**Finding the biaxial strain in the (11-20) plane that gives ZnS (P6_3mc) a chosen minimum direct gap**

The biaxial strain in the (11-20) plane is adjusted until the minimum direct gap of ZnS (P6_3mc) lies within 0.007 eV of 2.691 eV. Each run uses r2SCAN as implemented in VASP 6.6.1. The calculations are available only at the following settings: -0.5, 0, +0.5 and +1 %.

The search begins at -0.5 %, which gives 2.773 eV.

The first run was made at an extreme setting. Its result was too high. This left only the settings on one side as candidates. The next choice was +0.5 %, which gave 2.695 eV. This value is within the tolerance. The search ends after two runs.